Using PBEsol in Quantum ESPRESSO 7.5, we searched among 12 crystals with the Heusler structure for one whose heat capacity at 300 K is 25.5 J/(K·mol of atoms), allowing a deviation of 0.1 J/(K·mol of atoms), and calculated the candidates one by one.

As a starting point, the volume per atom of each candidate, obtained in earlier calculations, is given in the table below.

```
candidate	volume per atom (Å³)
YScCu2	18.249
MgInAg2	18.261
YPd2Sn	18.727
LiAlCu2	12.180
HfAlCu2	14.405
NbAlRu2	14.344
Li2AgAu	14.559
YInCu2	17.363
LiAlAu2	14.902
YAu2Sn	20.713
LiAlAg2	15.165
LiAl2Rh	13.367
```

Earlier results for crystals with the Heusler structure show that those with a larger volume per atom mostly also have a higher heat capacity at 300 K, and this was used to guide the choice of candidates. The first candidate was HfAlCu2, whose heat capacity at 300 K came out as 24.1 J/(K·mol of atoms). The result was too low. We therefore chose a candidate with a larger volume per atom, YInCu2 with 17.363 Å³, and obtained 25.0 J/(K·mol of atoms). From a linear estimate based on the last two results we expected the target near a volume per atom of 19.006 Å³, so we took YPd2Sn, the closest remaining candidate at 18.727 Å³, and obtained 25.9 J/(K·mol of atoms). Drawing a straight line through the two most recent results points to a volume per atom of roughly 18.121 Å³. Among the candidates left, YScCu2 lies closest, at 18.249 Å³, and its calculation returned 25.0 J/(K·mol of atoms). That was lower than wanted, so the search continued with MgInAg2, which has a larger volume per atom at 18.261 Å³. Its result was 25.5 J/(K·mol of atoms). That matches the target of 25.5 J/(K·mol of atoms), and the search was complete.